## Which biaxial strain in the (0001) plane gives AlB4PN4 (R3m) the wanted mean nearest-neighbour distance

The question here is which biaxial strain in the (0001) plane brings the mean nearest-neighbour distance of AlB4PN4 (R3m) to 1.632 Å, within 0.001 Å. I ran GFN1-xTB in tblite to find it. The available runs cover -0.75, 0, +0.75 and +1.5 % and nothing in between.

I start at 0 % and get 1.635 Å. At this point the value was too high, and it is known that stretching a crystal usually moves its atoms apart. Following that, I tried -0.75 %, which gave 1.631 Å. That is close enough, so no further runs were needed.